The question is which of 15 crystals of space group I-4m2 has a maximum zone-centre phonon frequency without LO shift of 965.4 cm⁻¹, within 30.0 cm⁻¹. The maximum zone-centre phonon frequency without LO shift is calculated with SevenNet-0 in SevenNet, one candidate at a time. Below is the bulk modulus of each candidate, taken from earlier calculations.

| candidate | bulk modulus (GPa) |
|---|---|
| Cd3Se2S | 47.1 |
| CaMnIrP2 | 123.2 |
| Zn4CdO5 | 122.2 |
| Zn3Se2S | 62.4 |
| Si2Ge3Sn | 57.5 |
| Zr2SiGeO8 | 192.8 |
| Cd5TeSe2S2 | 43.5 |
| ZrTi2NbO8 | 172.3 |
| GaIn4Bi3As2 | 36.6 |
| Mg2Zn3O5 | 122.0 |
| Al2CuPSe2 | 69.6 |
| SrMnNiAs2 | 52.9 |
| Hf2SiGeO8 | 205.7 |
| Hg3Se2S | 43.5 |
| HfSi2SnO8 | 202.4 |

For crystals of space group I-4m2, earlier results show a higher maximum zone-centre phonon frequency without LO shift mostly in those with a higher bulk modulus. The search follows this.

The first candidate is SrMnNiAs2, with a maximum zone-centre phonon frequency without LO shift of 218.4 cm⁻¹. Too low. I moved to a higher bulk modulus with Hf2SiGeO8 (205.7 GPa), which gives 936.7 cm⁻¹. This is the crystal in question. The search is finished after two runs.